Using VASP 6.6.1 with r2SCAN, the search determines the thickness of a film with (100) faces at which the surface energy of TaAsP (C2/m) equals 1.663 J/m², within a tolerance of 0.010 J/m². Runs are possible only at the following settings: 4, 8, 12 and 16.1 Å.

At 16.1 Å, the starting point, the result is 1.694 J/m². With the starting setting at the edge of what is available and its result above the target, the search can only proceed in one direction. It moves to 12 Å, where the calculation returns 1.666 J/m². The run at 12 Å gives 1.666 J/m², which meets the target of 1.663 J/m². In total, two runs were needed.